This search runs through 9 crystals that contain arsenic, one PBEsol calculation in the unnamed plane-wave code at a time, until an elastic constant C33 of 88 GPa, within 7 GPa, turns up.

The following table collects the mean nearest-neighbour distance of each candidate, as known from earlier calculations.

| candidate | mean nearest-neighbour distance (Å) |
|---|---|
| CaAlAsO (P6_3mc) | 2.075 |
| In2BiAs (I-42d) | 2.714 |
| Al7Sb6As (R3m) | 2.618 |
| WAs2 (I4/mmm) | 2.648 |
| Ga6AsN5 (P31m) | 1.991 |
| Al3GaInAs5 (R3m) | 2.468 |
| Hf2AsP (P6_3/mmc) | 2.588 |
| AlInAsP (P3m1) | 2.472 |
| AlAs (wurtzite) | 2.455 |

In earlier results for crystals that contain arsenic, candidates whose mean nearest-neighbour distance is larger mostly have an elastic constant C33 that is lower. This guides which one the search tries.

The first candidate is In2BiAs, and its elastic constant C33 comes out at 61 GPa.

Since the value lies below the target, we choose Al7Sb6As for its smaller mean nearest-neighbour distance, 2.618 Å. Its result is 107 GPa.

Drawing a straight line through the latest two points, we expect the target at a mean nearest-neighbour distance of about 2.658 Å. WAs2, with 2.648 Å, is the nearest choice and returns 66 GPa.

After three runs, the search ends without a match. The results so far and the rule that guides the search put the mean nearest-neighbour distance of the wanted crystal between 2.618 Å and 2.648 Å, yet none of the untried candidates falls in that range. The closest result belongs to Al7Sb6As, at 107 GPa.